Target: a band gap of 4.06 eV ± 0.04 eV for ZnS (zinc blende). Runs with GLLB-SC in GPAW vary the thickness of a film with (110) faces until the target is met. All structures were relaxed with PBEsol before these calculations. Runs are possible only at 3.8, 7.6, 11.4 and 15.1 Å.

A run at 3.8 Å opens the search with 4.99 eV.

The opening run takes an extreme setting. Its value comes out too high, so only the settings on one side stay in play. Next is 7.6 Å, which gives 4.37 eV.

The step moves toward the target but stops short, so we go further, to 11.4 Å, and obtain 4.16 eV.

The last step went the right way but not far enough, so the next run goes on to 15.1 Å. It gives 4.05 eV.

That is within the tolerance. The search ends after four runs.